At which pressure does the lattice parameter c of SiC (P3m1) come to 25.2454 Å, within 0.0400 Å? Runs with PBE in VASP were made to find out. The set of settings was fixed in advance at 0, 5, 10 and 15 GPa, so runs could be made at these values only.

At 0 GPa, the first run gave 25.3134 Å.

The next setting, 10 GPa, was chosen on the side indicated by the fact that pressure usually shortens the lattice parameters, as the value so far was too high. It gave 24.9486 Å.

The target lay between the results at 0 GPa and 10 GPa, so the next run was made at 5 GPa, between the two. It gave 25.1231 Å.

The search ended without a match. The settings 0 GPa and 5 GPa are neighbours, and their results bracketed 25.2454 Å, yet both fell outside the tolerance. The nearest was 0 GPa, at 25.3134 Å. Linear interpolation between them placed the target at about 1.8 GPa.